The task is to find, among 15 crystals of two elements, a crystal whose density is 4.637 g/cm³ within 0.400 g/cm³. We use PBE in VASP and calculate one candidate after the other. The table below lists the mean atomic mass of each candidate, which is already known.

<table>
<tr><th>candidate</th><th>mean atomic mass (u)</th></tr>
<tr><td>Si2Br (P4_2/mmc)</td><td>45.36</td></tr>
<tr><td>TaRu5 (P4/mmm)</td><td>114.38</td></tr>
<tr><td>AlN (CsCl type)</td><td>20.49</td></tr>
<tr><td>SbH2 (fluorite)</td><td>41.26</td></tr>
<tr><td>PdB4 (Im-3m)</td><td>29.93</td></tr>
<tr><td>RbNa (P6/mmm)</td><td>54.23</td></tr>
<tr><td>BeTe (WC type)</td><td>68.31</td></tr>
<tr><td>Ga2Ge (cubic Laves)</td><td>70.69</td></tr>
<tr><td>MoCl (R-3m)</td><td>65.70</td></tr>
<tr><td>LiHg2 (CdI2 type)</td><td>136.04</td></tr>
<tr><td>TaAl2 (P-1)</td><td>78.30</td></tr>
<tr><td>PbTe (Cmmm)</td><td>167.40</td></tr>
<tr><td>HfH2 (I4/mmm)</td><td>60.17</td></tr>
<tr><td>Sn2F (Immm)</td><td>85.47</td></tr>
<tr><td>HfRe2 (P6/mmm)</td><td>183.64</td></tr>
</table>

For crystals of two elements, a higher mean atomic mass mostly goes with a higher density, according to earlier results. This helps us decide which candidate to try.

First we calculate Sn2F and obtain 6.058 g/cm³. Since we are above the target, we move to a lower mean atomic mass and try BeTe, with a mean atomic mass of 68.31 u. This gives 5.530 g/cm³. A linear estimate gives a mean atomic mass of about 39.29 u for the target. The nearest remaining candidate is SbH2 (41.26 u), which gives 5.611 g/cm³. The result for SbH2 moved away from the target, against the rule of thumb. So the mean atomic mass is not all that counts. We continue the search. Since we are above the target, we move to a lower mean atomic mass and try PdB4, with a mean atomic mass of 29.93 u. This gives 4.693 g/cm³. That is close enough to the target of 4.637 g/cm³, so the search ends with this crystal after four runs.